Crystals of space group I-4 selected by their band gap

Using WC in SIESTA, we calculate the band gap of 11 crystals of space group I-4 one at a time until one reaches 4.1 eV, within 0.2 eV. The crystal structures entering these calculations had been relaxed with r2SCAN in a prior step.

We start from the mean atomic mass of the candidates, which is known and listed here.

| candidate | mean atomic mass (u) |
|---|---|
| ZnCu2GeTe4 | 96.94 |
| BaCaGe2H4O8 | 28.42 |
| AlIn2AsN4 | 48.45 |
| Ga2HgSe4 | 93.70 |
| ZrCuAgHgS4 | 73.93 |
| CuAgHgPbS4 | 88.43 |
| ZnAu2GeTe4 | 130.29 |
| AlAsO4 | 27.65 |
| HfCuAgHgS4 | 84.84 |
| ScAlIn2N4 | 44.70 |
| AlGaIn2N4 | 47.80 |

Within crystals of space group I-4, earlier results link a higher mean atomic mass to a smaller band gap in most cases, which offers a guide for the search.

1. A first calculation on ZrCuAgHgS4 yields 0.7 eV.
2. This is too low, so a crystal with a lower mean atomic mass is chosen next: BaCaGe2H4O8, with a mean atomic mass of 28.42 u. It gives 4.2 eV.

The search thus ends with this crystal, which matches the target of 4.1 eV within the tolerance. In total it took two runs.